Target Fermi velocity within crystals of space group P3m1: candidate search

Sought is the crystal among 8 crystals of space group P3m1 with a Fermi velocity of 3.101 ×10⁵ m/s, within 0.070 ×10⁵ m/s. The Fermi velocity is calculated one candidate at a time with PBEsol in VASP. The candidates are listed with their known mean atomic mass.

```
candidate	mean atomic mass (u)
Cd2BiBr	128
CoRuMo2	88
FeCo2Ni	58
Ni2SO	41
Co2NCl	42
AlCuAg2	77
ZnCdNF	53
AlRh	65
```

The choice is guided by a trend seen in earlier results for crystals of space group P3m1: the mean atomic mass and the Fermi velocity mostly rise together. A Fermi velocity of 1.458 ×10⁵ m/s is obtained for Co2NCl, the first candidate. This is too low, so a crystal with a higher mean atomic mass is taken next: FeCo2Ni, with 58 u. It gives 3.024 ×10⁵ m/s. The result is too low. AlCuAg2, whose mean atomic mass is higher at 77 u, follows and gives 8.631 ×10⁵ m/s. The result is too high. AlRh, whose mean atomic mass is lower at 65 u, follows and gives 4.639 ×10⁵ m/s. No crystal meeting the target of 3.101 ×10⁵ m/s was found. The results and the search rule place the required mean atomic mass in the interval from 58 u to 65 u, and this interval is not reached by any candidate not yet computed. The result closest to it was that of FeCo2Ni, with 3.024 ×10⁵ m/s.